Searching films that contain yttrium for a wanted ionisation energy

Among 10 films that contain yttrium, the task is to find one with an ionisation energy of 8.0 eV, within 0.1 eV. Candidates were run with HSE06@PBE in GPAW 26.7.0, one by one. The geometries used here come from an earlier relaxation with PBEsol, not with the method that produced the tabulated values. The table lists the band gap of the candidates, as obtained in earlier calculations.

| candidate | crystal structure | film | band gap (eV) |
|---|---|---|---|
| LiYS2(11-20) | R-3m | 3.9 Å | 4.2 |
| YGa2InN4(010) | – | 12 Å, Y at the surface | 1.7 |
| KYF4(11-20) | R-3m | 4.0 Å | 8.6 |
| YAgTe2(100) | P-42_1m | 13.8 Å | 1.6 |
| NaLiY2Se4(010) | C2/m | 8.1 Å | 3.1 |
| Y10Se2O13(100) | – | 11 Å, Se at the surface | 2.4 |
| Ba2YNbO6(110) | Fm-3m | 11.9 Å | 4.0 |
| YNbO4(001) | P2/c | 7.9 Å | 5.6 |
| YAlO3(11-20) | P3m1 | 6.6 Å | 5.2 |
| Na3YCl6(11-20) | R-3 | 14.1 Å | 6.1 |

The choice is guided by earlier results for films that contain yttrium. In these, crystals with a larger band gap mostly also have a higher ionisation energy.

A first calculation for Ba2YNbO6(110) yields an ionisation energy of 6.4 eV. Since the value is too low, the next candidate should have a larger band gap. That is Na3YCl6(11-20), at 6.1 eV, and it yields 8.1 eV. This crystal meets the target of 8.0 eV and is the one we wanted. The search took two runs.